# Adjusting the share of Cl replaced by I until Cs2SnPbCl6 (P4/mmm) has the wanted mean nearest-neighbour distance

The question is at which share of Cl replaced by I the mean nearest-neighbour distance of Cs2SnPbCl6 (P4/mmm) reaches 3.2604 Å, within 0.0300 Å. I answer it with PBE calculations in VASP. The available runs cover 0, 16.7, 50, 83.3 and 100 %, with nothing in between.

I start at 0 % and get 3.0615 Å. A value below the target came from the very first run, which used an extreme setting. Only the settings on the opposite side are left, and 16.7 % is tried next, giving 3.0660 Å. The step helps but falls short, so 50 % is next. It gives 3.1728 Å. The linear estimate from the last two runs puts the target at about 77 %. At 83.3 %, the closest setting I can use, the value is 3.3382 Å. Although 3.2604 Å falls between the results for the neighbouring settings 50 % and 83.3 %, neither of them comes within the tolerance, so the search ends without a match. Of the two, 83.3 % comes closest with 3.3382 Å, and interpolating linearly between them puts the target near 68 %.